Search over thickness of a film with (11-20) faces for the target ionisation energy of GaInP2 (R3m)

Runs with HSE06@PBE in GPAW determine at which thickness of a film with (11-20) faces the ionisation energy of GaInP2 (R3m) equals 5.643 eV, within 0.020 eV. The crystal structures come from a prior relaxation with r2SCAN. Only the settings 4, 6, 8 and 10 Å are available for runs.

At 8 Å, the first calculation yields 5.696 eV. Too high, and with only one run the right direction is unclear, so we probe 4 Å, which returns 5.963 eV. We turn back and run at 10 Å, on the other side, which gives 5.631 eV. The result matches the target of 5.643 eV within the tolerance, and the search stops after three runs.